Find which of 13 crystals that contain phosphorus has a minimum optical phonon frequency within 2.0 cm⁻¹ of 80.1 cm⁻¹. Each candidate is calculated in turn, using r2SCAN in the unnamed code.

For reference, earlier calculations provide the volume per atom of every candidate:

```
candidate           volume per atom (Å³)
B5SbAsP3 (R3m)                     13.32
In3AsP2 (P-4m2)                    26.64
Al5GaAs3P3 (P3m1)                  21.65
In3SbAsP (P3m1)                    29.71
AlGa2SbP2 (Imm2)                   23.02
AlGaIn2AsP3 (Pmm2)                 23.54
In2PN (P-4m2)                      20.23
AlGa3P4 (P-43m)                    20.34
AlGa4As2P3 (R3m)                   21.28
AlIn3P4 (P3m1)                     24.39
AlGa5SbP5 (P3m1)                   21.62
AlGaInP3 (Imm2)                    22.07
CuSi2P3 (Imm2)                     17.85
```

For crystals that contain phosphorus, earlier results show the minimum optical phonon frequency is mostly lower where the volume per atom is larger. That points the way.

The calculation for B5SbAsP3, taken first, gives 97.8 cm⁻¹.

The value is too high. Moving to a larger volume per atom, CuSi2P3 (17.85 Å³) gives 97.5 cm⁻¹.

The result is too high, so a crystal with a larger volume per atom comes next: AlGa3P4, with a volume per atom of 20.34 Å³. It gives 107.1 cm⁻¹.

Against expectation, AlGa3P4 moved away from the target. The volume per atom is therefore not decisive on its own. The search continues. Since the value exceeds the target, we choose a larger volume per atom: AlIn3P4 (24.39 Å³), which gives 47.6 cm⁻¹.

A straight line through the last two results puts the target at a volume per atom of about 22.18 Å³. Of those left, AlGaInP3 is nearest (22.07 Å³) and gives 79.4 cm⁻¹.

This crystal therefore meets the requirement, which ends the search.